## The formation energy across crystals that contain vanadium: locating a target value

Sequential r2SCAN calculations in the unnamed code are used to identify, among 14 crystals that contain vanadium, a crystal with a formation energy of −0.64 eV/atom within 0.08 eV/atom.

Previously calculated mean nearest-neighbour distances for all candidates are as follows.

```
candidate	structure	mean nearest-neighbour distance (Å)
V5Si	Cmmm	2.5364
VMoGe4	Cmmm	2.6543
Nb5VCoRh	Pmm2	2.5707
TiVO4	Pnc2	1.8663
ThVB4	Cmmm	2.0280
TaVN2	Cm	1.9158
V3Cu2	I4/mmm	2.5164
VRu3	Cu3Au type	2.6694
V2Pb3O7	I4/mmm	2.1042
ZrHf2VN4	P3m1	2.2069
Ti4V2CN	P-3m1	2.2679
V2AlN	P6_3/mmc	2.1724
BiVO4	I4_1/amd	1.8255
VMo7	P4/mmm	2.7066
```

The selection is guided by earlier results for crystals that contain vanadium: in these, mean nearest-neighbour distance and formation energy mostly increase together. The search starts with VRu3: −0.09 eV/atom. The next candidate, V3Cu2, has a smaller mean nearest-neighbour distance of 2.5164 Å, chosen because the last result was too high. Its result is 0.01 eV/atom. V3Cu2 departs from the assumed trend, so factors other than mean nearest-neighbour distance also contribute. The search continues. The next candidate, ZrHf2VN4, has a smaller mean nearest-neighbour distance of 2.2069 Å, chosen because the last result was too high. Its result is −1.59 eV/atom. The value falls short of the target. Ti4V2CN, whose mean nearest-neighbour distance is larger at 2.2679 Å, is calculated next. It gives −0.66 eV/atom. This crystal meets the criterion. The search ends after four runs.